# Screening crystals that contain fluorine for a chosen value of the effective electron mass

Among 9 crystals that contain fluorine, we look for one with an effective electron mass of 0.17 mₑ, within 0.04 mₑ. Each candidate is calculated in turn, using LDA in VASP 6.6.1. We take the structures as relaxed with PBEsol, a separate method from the one behind the tabulated values.

We already have the minimum direct gap for each candidate from previous calculations:

| candidate | minimum direct gap (eV) |
|---|---|
| Ba3Y2O5F2 (I4/mmm) | 3.55 |
| Ba3In2O5F2 (I4/mmm) | 2.65 |
| YOF (R-3m) | 4.88 |
| MgHfF6 (R-3) | 7.29 |
| Ba3Sc2O5F2 (I4/mmm) | 4.08 |
| RbBe2BO3F2 (R32) | 5.82 |
| InOF (R-3m) | 1.82 |
| LaOF (R-3m) | 4.17 |
| TlHClF (Ima2) | 2.58 |

Among crystals that contain fluorine, a larger minimum direct gap has mostly gone together with a larger effective electron mass in earlier results, and we use this to choose.

We calculate YOF first and obtain 1.33 mₑ. The result lies above the target. We therefore move to InOF, with a smaller minimum direct gap of 1.82 eV, and obtain 0.20 mₑ. That matches 0.17 mₑ within the tolerance, so this crystal is the one sought, found after two runs.